The biaxial strain in the (001) plane at which AlPS4 (P-42c) reaches a target maximum zone-centre phonon frequency without LO shift

At which biaxial strain in the (001) plane does the maximum zone-centre phonon frequency without LO shift of AlPS4 (P-42c) come to 570.7 cm⁻¹, within 0.6 cm⁻¹? Calculations with PBE+D3(BJ), run in VASP, are used to find out. Results can only be obtained for 0, +0.8, +1.6 and +2.4 %.

A first run at 0 % yields 582.8 cm⁻¹. A value above the target from the first run, taken at an end of the range, leaves only one direction open. Next in that direction is +1.6 %, with a result of 574.9 cm⁻¹. A linear estimate from the last two runs puts the target at roughly +2.45 %. The closest setting available is +2.4 %, and it gives 571.0 cm⁻¹. This lies within the tolerance, so the search ends here.